The task is to find which of 14 crystals of three elements has a band gap of 5.454 eV, within 0.200 eV. The band gap is calculated for one candidate at a time with r2SCANh in the unnamed plane-wave code. Before these calculations, all structures had been relaxed with PBEsol.

Each candidate's mean atomic mass is available in advance and appears in the table below.

| candidate | structure | mean atomic mass (u) |
|---|---|---|
| ScPtSb | half-Heusler | 120.6 |
| GaInO3 | R3c | 46.5 |
| ScGaO3 | R-3c | 32.5 |
| ScInN2 | C2/m | 46.9 |
| MgCd3O4 | P3m1 | 53.2 |
| ScGaO3 | R3c | 32.5 |
| AgInTe2 | P-4m2 | 119.5 |
| InAlN2 | P3m1 | 42.5 |
| DyTaO4 | P2/c | 67.9 |
| MgCdTe2 | I-42d | 98.0 |
| MgZnO2 | C2/c | 30.4 |
| GeSn2N4 | P2_1/m | 52.3 |
| AlGaO3 | R3c | 28.9 |
| CrCdF6 | R-3 | 34.8 |

Among crystals of three elements, a higher mean atomic mass mostly goes with a smaller band gap, according to earlier results. This guides the choice of candidates. The search starts with MgCdTe2, which gives 2.686 eV. Since the value is below the target, a crystal with a lower mean atomic mass is chosen next. This is InAlN2, at 42.5 u, and it gives 2.023 eV. For InAlN2, the result moved the wrong way. The mean atomic mass is therefore not the only factor, and the search continues. With the value too low, MgZnO2 follows, with a lower mean atomic mass of 30.4 u. It yields 3.886 eV. To raise the result, the search moves to a lower mean atomic mass, choosing AlGaO3 (28.9 u). Its result is 5.629 eV. This crystal meets the target of 5.454 eV, found after four runs.